Here the target is an elastic constant C11 of 524.7 GPa, within 10.0 GPa. There are 11 crystals with the rock-salt structure that contain nitrogen to choose from. We work through them one at a time with SevenNet-l3i5 in SevenNet.

Earlier calculations give the volume per atom of each candidate. They are listed below.

```
candidate  volume per atom (Å³)
ZrN                        12.3
NbN                        11.0
TiN                         9.6
LaN                        18.7
TmN                        13.9
HfN                        11.7
InN                        13.1
GaN                         9.8
LuN                        13.4
VN                          8.8
AlN                         8.4
```

Earlier work on crystals with the rock-salt structure that contain nitrogen helps here. In those crystals, the elastic constant C11 mostly falls as the volume per atom rises. So we pick candidates accordingly.

Start with HfN. The calculated elastic constant C11 is 487.9 GPa.

The result is below the target. We move to NbN, with a smaller volume per atom of 11.0 Å³. Its result is 523.4 GPa.

This is the crystal we were looking for.